Which of 12 crystals that contain oxygen has a band gap of 1.52 eV within 0.20 eV? Candidates are calculated one at a time with HSEsol in VASP. The crystal structures were relaxed beforehand with a different method, PBEsol. Each candidate's mean atomic mass is available in advance, as listed:

| candidate | mean atomic mass (u) |
|---|---|
| Li4TaNbVBiO12 (R3) | 37.68 |
| Cs2NiO2 (I4/mmm) | 71.30 |
| ZrHfTiGeO8 (I-4) | 43.18 |
| LaLu2YO6 (Pmn2_1) | 67.38 |
| Ba2ScNbO6 (P4/mmm) | 50.85 |
| MgHgO2 (P-4m2) | 64.22 |
| SiGeO4 (P-42_1m) | 27.45 |
| ScAl4Ga2InO12 (P1) | 29.96 |
| ScIn2Cu3O6 (P-3m1) | 46.77 |
| Ti3GeO8 (P3m1) | 28.69 |
| SiO2 (Pa-3) | 20.03 |
| BaRuO3 (cubic perovskite) | 57.28 |

Within crystals that contain oxygen, earlier results link a higher mean atomic mass to a smaller band gap in most cases. The selection relies on this. Candidate 1: BaRuO3. Result: 0.00 eV. The last value is too low. Moving to a lower mean atomic mass, the next candidate is ZrHfTiGeO8, with 43.18 u. It gives 4.85 eV. From a straight line through the two latest results, the target corresponds to a mean atomic mass of about 52.86 u. The next candidate is Ba2ScNbO6, at 50.85 u, with a result of 1.62 eV. This crystal satisfies the requirement, so no further candidates are checked. Total: three runs.